The task is to find the biaxial strain in the (11-20) plane at which GaInN2 (P3m1) has a minimum direct gap of 1.947 eV, to within 0.020 eV. Each run uses PBE0 in PySCF. The crystal structures had been relaxed with PBE before these calculations. Runs can only be done at -3, -1.5, 0 and +1.5 %. Nothing in between is available.

We start at 0 % and obtain 1.831 eV. The value is below the target. To find the direction, a second run is made at +1.5 %, giving 1.633 eV. From a linear estimate through the last two points, the target lies near -0.9 %. The closest available setting, -1.5 %, yields 1.902 eV. The value moved toward the target without reaching it. Going further, to -3 %, gives 1.954 eV. This meets the tolerance, which ends the search after four runs.

All runs from this section appear below in the order of calculation.

```
strain (%),minimum direct gap (eV)
0,1.831
1.5,1.633
-1.5,1.902
-3,1.954
```